Which of 11 crystals that contain indium has an elastic constant C13 of 49.18 GPa, within 4.00 GPa? To find out, the elastic constant C13 is calculated with PET-MAD-S 1.6 in UPET 0.3.1, one candidate at a time.

Earlier calculations supply one number per candidate, the mean nearest-neighbour distance:

| candidate | structure | mean nearest-neighbour distance (Å) |
|---|---|---|
| InB4N5 | R3m | 1.64 |
| ScAl2InN4 | I-4 | 1.96 |
| RbInPbP2 | P-4m2 | 2.92 |
| AlInB2As4 | R3m | 2.22 |
| Ga2In4Sb3As3 | P3m1 | 2.64 |
| GaIn2N3 | I-4m2 | 2.06 |
| Al3In4P7 | R3m | 2.44 |
| InAg2Sn | P-6m2 | 2.96 |
| Al2Ga3InN6 | P31m | 1.93 |
| In4BSb2P3 | R3m | 2.49 |
| In5Sb3P2 | R3m | 2.66 |

Within crystals that contain indium, earlier results link a larger mean nearest-neighbour distance to a lower elastic constant C13 in most cases. That link steers the choice.

The search starts with InB4N5, whose elastic constant C13 turns out to be 112.72 GPa. Since the result is too high, the search turns to AlInB2As4, whose mean nearest-neighbour distance is larger at 2.22 Å. Its result is 50.53 GPa. That is close enough to the target to end the search, after two runs, with this crystal.